The task is to tune the biaxial strain in the (001) plane for KNiF3 (cubic perovskite) until its mean nearest-neighbour distance is 2.1703 Å, give or take 0.0009 Å. Each run is a PBEsol+U calculation in SIESTA 5.4.2. Runs are possible only at -0.75, 0, +0.75 and +1.5 %.

Starting at 0 % gives 2.1675 Å. We try +1.5 % next, because the value is too low and stretching a crystal usually moves its atoms apart. The run gives 2.1741 Å. The linear estimate from the last two runs is about +0.64 %. We take +0.75 %, the closest available setting. The result is 2.1703 Å. The result lies within the tolerance, so the search is over.